# Screening crystals that contain palladium for a specified degree of spin polarisation near the Fermi level

Sought: one of 11 crystals that contain palladium with a degree of spin polarisation near the Fermi level of 60.1 %, within 2.0 %. Candidates are calculated one at a time with vdW-DF-cx in SIESTA.

Earlier calculations give the mean nearest-neighbour distance for each candidate, as follows.

```
candidate,structure,mean nearest-neighbour distance (Å)
FeCoNiPd,Pmmm,2.54
FeNiPdPt,Pmmm,2.63
CoAgPdSn,Pm,2.71
FeCoCuPd,Pmmm,2.52
MnNiPdPt,Pmmm,2.65
CoNiPdPt,Pmmm,2.61
MnFeCoPd,Pmmm,2.55
Co7Pd,Fmmm,2.43
FePd3,Cu3Au type,2.71
FeCoPdRh,Pmmm,2.61
Fe3Pd,Cu3Au type,2.60
```

The choice is guided by earlier results for crystals that contain palladium: a larger mean nearest-neighbour distance usually comes with a lower degree of spin polarisation near the Fermi level. For FeCoPdRh, the first candidate, the degree of spin polarisation near the Fermi level is 24.6 %. The result lies below the target, so FeCoCuPd is tried next, as its mean nearest-neighbour distance is smaller (2.52 Å). It gives 64.0 %. Drawing a straight line through the two most recent results points to a mean nearest-neighbour distance of roughly 2.53 Å. Among the candidates left, FeCoNiPd lies closest, at 2.54 Å, and its calculation returned 60.4 %. The result is within the tolerance. This crystal is the one sought, found after three runs.